This search looks for a crystal with a mean nearest-neighbour distance of 2.167 Å, within 0.040 Å, among 10 crystals that contain lead. The mean nearest-neighbour distance is calculated with rev-vdW-DF2 in CP2K, one candidate at a time.

The following table lists the mean atomic mass of the candidates, which is already known.

| candidate | mean atomic mass (u) |
|---|---|
| Ge7Sn3Pb2 (Cm) | 106.58 |
| Pb2TeS (P4/mmm) | 143.51 |
| PtPb (NiAs type) | 201.14 |
| BaPb5 (P6/mmm) | 195.55 |
| TaPb2BiO6 (C2/m) | 90.03 |
| SnPb4Te4Se (R3m) | 153.69 |
| La3PbTe4 (Pm-3m) | 141.79 |
| Ir3Pb (Cu3Au type) | 195.96 |
| SnPbSe2 (P4/mmm) | 120.96 |
| PbTiO3 (cubic perovskite) | 60.61 |

In earlier results for crystals that contain lead, the mean atomic mass and the mean nearest-neighbour distance mostly rise together. Candidates with a higher mean atomic mass are therefore expected to have a larger mean nearest-neighbour distance. This guides the choice.

1. The first candidate is La3PbTe4. Its mean nearest-neighbour distance comes out as 3.265 Å.
2. The value exceeds the target. A crystal with a lower mean atomic mass is chosen next: PbTiO3, at 60.61 u. It gives 2.145 Å.

The target of 2.167 Å is met by this crystal. The search stops after two runs.